### Searching crystals of space group P4mm that contain nitrogen for a target density of states near the Fermi level

This part records a search among 9 crystals of space group P4mm that contain nitrogen for a density of states near the Fermi level of 0.252 states/eV per atom, within 0.020 states/eV per atom. Each candidate was calculated on its own with r2SCAN in GPAW 26.7.0. The table below lists the volume per atom of each candidate, taken from earlier calculations.

| candidate | volume per atom (Å³) |
|---|---|
| Ba2VSbN4 | 17.1 |
| Hf2TiMoN4 | 10.9 |
| Zr2TaWN2 | 14.8 |
| Nb2Cr2CN | 11.3 |
| Ti2TaWN2 | 12.3 |
| Ba2VBiN4 | 18.1 |
| Ba2VPN4 | 15.3 |
| Ba2VAsN4 | 16.0 |
| Hf2WMoN4 | 10.9 |

In my earlier results for crystals of space group P4mm that contain nitrogen, those with a larger volume per atom mostly have a lower density of states near the Fermi level. I used this to guide the choice, but only within crystals of space group P4mm that contain nitrogen.

The search began with Hf2TiMoN4, which gave a density of states near the Fermi level of 0.476 states/eV per atom. Too high. I picked Ti2TaWN2 next, with a larger volume per atom of 12.3 Å³, and obtained 0.796 states/eV per atom. With Ti2TaWN2 the value moved away from the target, which the rule of thumb did not predict. The volume per atom is not the whole story, and I continued. Since the result was too high, the next candidate needed a larger volume per atom. I chose Ba2VBiN4, with 18.1 Å³, and got 0.158 states/eV per atom. The last two results place the target at a volume per atom of about 17.2 Å³ on a straight line. Nearest among the remaining crystals is Ba2VSbN4 (17.1 Å³), which gave 0.265 states/eV per atom. The value is close enough to 0.252 states/eV per atom, so this crystal is the one I wanted, found after four runs.